The transverse strain of Ni3Sn2S2 (R-3m) depends on the strain along [0001] under uniaxial stress. Runs with MACE-MPA-0 in MACE 0.3.16 are used to find where it comes to 0.610 %, within 0.090 %. Runs can only be done at -2.4, -1.2, +1.2 and +2.4 %. Nothing in between is available.

A first run at -1.2 % gives a value of 0.422 %. We know that a crystal that is stretched in one direction usually shrinks across it. With the value so far too low, the next setting to try is -2.4 %. It gives 0.883 %. No available setting meets the tolerance. The neighbours -2.4 % and -1.2 % bracket 0.610 %, and of these -1.2 % comes closest at 0.422 %. Linear interpolation puts the target near -1.7 %.